To find the thickness of a film with (110) faces that brings the mean nearest-neighbour distance of CsF (rock salt) to 2.8462 Å (within 0.0080 Å), a series of PBEsol calculations was run in GPAW 26.7.0. Runs are available only at 4.3, 8.5, 12.8 and 17.1 Å.

At 8.5 Å, the starting point, the result is 2.8037 Å.

That is too low, and one run does not show which way to go. A second run at 17.1 Å gives 2.8842 Å.

With the target bracketed by 8.5 Å and 17.1 Å, 12.8 Å was chosen next and gives 2.8458 Å.

The result meets the target (2.8462 Å) within tolerance. Search complete.